### Worked solution: a target effective hole mass among crystals that contain titanium

Problem: which of 9 crystals that contain titanium has an effective hole mass of 1.55 mₑ, within 0.09 mₑ? I calculate the effective hole mass with PBE+U in SIESTA, one candidate at a time. I took the crystal structures from earlier relaxations with PBEsol.

For each candidate I already know the minimum direct gap from earlier calculations:

| candidate | minimum direct gap (eV) |
|---|---|
| BaCaTi2O6 (Amm2) | 2.908 |
| TiO2 (Pbca) | 2.780 |
| TiGeO4 (P-42_1m) | 1.914 |
| HfTi3S8 (Cm) | 0.855 |
| Ti2SnPbO6 (P4/mmm) | 1.597 |
| TiMnO3 (R-3) | 2.420 |
| ZrTiSn2O6 (P4/mmm) | 1.602 |
| BaTi2SnO6 (Amm2) | 2.335 |
| TiSiSn2O8 (P3m1) | 2.896 |

Earlier results for crystals that contain titanium show that those with a larger minimum direct gap mostly have a larger effective hole mass. I use this to choose the next candidate. I begin with HfTi3S8 and get an effective hole mass of 0.93 mₑ. To bring the value up I need a larger minimum direct gap, so I calculate Ti2SnPbO6 (1.597 eV) and find 0.40 mₑ. The value for Ti2SnPbO6 moved the wrong way. The minimum direct gap is clearly not the only thing that counts, and I continue. To bring the value up I need a larger minimum direct gap, so I calculate TiMnO3 (2.420 eV) and find 2.69 mₑ. A straight line through the last two results puts the target at a minimum direct gap of about 2.010 eV. Of the crystals left, TiGeO4 comes nearest (1.914 eV), and it gives 1.61 mₑ. This is the crystal I was looking for, found after four runs.